This section finds the biaxial strain in the (001) plane at which the minimum direct gap of ZrHfO4 (Pc) comes to 5.793 eV, within 0.004 eV, using calculations with HSE06 in the unnamed plane-wave code. Structural relaxation was done beforehand with r2SCAN, a different method from that of the calculations themselves. Calculations are available only at -1, -0.5, 0, +0.5 and +1 %.

The calculation at -1 %, the first in the series, gives 5.885 eV.
The search began at the end of the range of settings, where the result came out too high. This leaves settings on one side only. With -0.5 % the calculation gives 5.879 eV.
Going further in the same direction, the next run is at +0.5 %, which gives 5.826 eV.
A straight line through the last two runs reaches the target at about +1.12 %. The nearest available setting is +1 %, which gives 5.795 eV.
This meets the target of 5.793 eV within the tolerance, which ends the search.

For reference, the runs are summarized below in the order in which they were performed.

```
strain (%)  minimum direct gap (eV)
-1                            5.885
-0.5                          5.879
0.5                           5.826
1                             5.795
```